This search looks for the biaxial strain in the (0001) plane that brings the mean nearest-neighbour distance of Sc2TaNbSe6 (R3) to 2.659 Å (tolerance 0.001 Å). Calculations use PBE in VASP. The available settings are limited to 0, +1, +2 and +3 %, and the answer must be sought among these.

We started at 0 % and got 2.655 Å. With the value too low and knowing that stretching a crystal usually moves its atoms apart, we step over to +1 %. That run gives 2.661 Å. The target of 2.659 Å falls between the results for 0 % and +1 %, two neighbouring settings, but neither is within the tolerance. The closest is +1 %, at 2.661 Å. A straight line between the two results reaches 2.659 Å at about +0.7 %.